### Search over biaxial strain in the (010) plane for a chosen in-plane stress in NiPdSi2 (P2_1)

Runs with PET-OMAD-S in UPET are used to locate the biaxial strain in the (010) plane at which the in-plane stress of NiPdSi2 (P2_1) equals 0.49 GPa, within 0.08 GPa. Available settings for the runs: -1, -0.5, +0.5 and +1 %. No other values can be run.

At +1 % the first run gives 0.71 GPa. So far the value is too high. The next run uses +0.5 %, chosen because more stretching needs more tensile stress. It gives 0.29 GPa. Between +0.5 % and +1 % there is no further setting, and the target 0.49 GPa lies between their results without either being within tolerance. Nearest result: 0.29 GPa, from +0.5 %. Estimated crossing by straight line: about +0.74 %.